## Screening crystals of space group P2/m by formation energy

The target is a formation energy of -1.04 eV/atom, within 0.04 eV/atom, among 13 crystals of space group P2/m. Each candidate's formation energy is calculated in turn with PBE in VASP.

Each candidate's mean atomic mass is known beforehand and listed here.

| candidate | mean atomic mass (u) |
|---|---|
| YAl5N6 | 25.65 |
| Zn3Pt4Ge3 | 119.43 |
| Fe2Ni4CuPt | 75.64 |
| Zn3Pt4Sn3 | 133.26 |
| FeRuSb4 | 107.33 |
| GeSnPb2Cl8 | 74.11 |
| Sc4FeCo3Rh4 | 68.68 |
| Rb2Cd8As3P3 | 86.74 |
| NbMo3N4 | 54.60 |
| TiNb2CrN4 | 42.71 |
| MnCo3 | 57.93 |
| TaNbW2C4 | 86.20 |
| MgZnSi2O6 | 24.18 |

The choice of candidates rests on earlier results for crystals of space group P2/m: those with a higher mean atomic mass mostly have a higher formation energy.

The first candidate is Zn3Pt4Sn3, with a formation energy of -0.42 eV/atom. The result is above the target, so I took FeRuSb4, with a lower mean atomic mass of 107.33 u. It gives -0.13 eV/atom. Contrary to expectation from mean atomic mass, the result for FeRuSb4 lies further from the target. The search continues with another candidate. Since the value is too high, the next choice is MnCo3, whose mean atomic mass is lower at 57.93 u. The result is 0.08 eV/atom. Against the rule of thumb, MnCo3 moved the value away from the target. The mean atomic mass evidently does not decide alone. I continued from there. Since the value is too high, the next choice is YAl5N6, whose mean atomic mass is lower at 25.65 u. The result is -1.14 eV/atom. Too low. I moved to a higher mean atomic mass with TiNb2CrN4 (42.71 u), which gives -1.03 eV/atom. So this crystal is the one that was wanted, and no further candidates need to be checked.